At which strain along [100] under uniaxial stress does the volume per atom of TaP (I4_1md) come to 15.24 Å³, within 0.01 Å³? Calculations with PBEsol, carried out in VASP, are used to answer this. The settings for which runs can be made are limited to -4.5, -3, -1.5 and 0 %. Values between or beyond these cannot be calculated.

The initial calculation at 0 % yields 15.47 Å³. The current value is too high. It is known that stretching a crystal usually gives it more volume, so the search continues with -3 %, which yields 15.32 Å³. A linear estimate from the last two results places the target at about -4.6 %. The closest setting available, -4.5 %, gives 15.24 Å³. The target is thus met within the tolerance, and the search concludes after three runs.